The goal is an effective electron mass of 0.202 mₑ, within 0.020 mₑ. The candidates are 10 crystals that contain indium. We compute them one by one using PBE in PySCF. The geometries were fixed in advance. They had been relaxed with PBEsol.

Earlier calculations already give the band gap for each candidate. The table shows them.

| candidate | structure | band gap (eV) |
|---|---|---|
| YAlInN3 | P3m1 | 1.6 |
| InBN2 | P3m1 | 0.9 |
| AlGaIn2As2P2 | Pmm2 | 0.7 |
| ScInAg2O4 | P-3m1 | 0.8 |
| AlIn2As3 | C222 | 0.4 |
| YGaInN3 | P3m1 | 1.2 |
| InBr | Cmcm | 0.8 |
| ScAlInN3 | P3m1 | 1.7 |
| YScInN3 | P3m1 | 1.2 |
| Sc2AlInN4 | P4/mmm | 0.8 |

Here is a rule of thumb for crystals that contain indium. When the band gap is larger, the effective electron mass is mostly larger, too. Earlier results support this, and we use it to choose.

We calculate ScAlInN3 first and get 0.536 mₑ. The result is too high, so the next band gap should be smaller. InBN2 has 0.9 eV. It gives 0.188 mₑ. This is close enough to 0.202 mₑ. So this crystal is the one we wanted.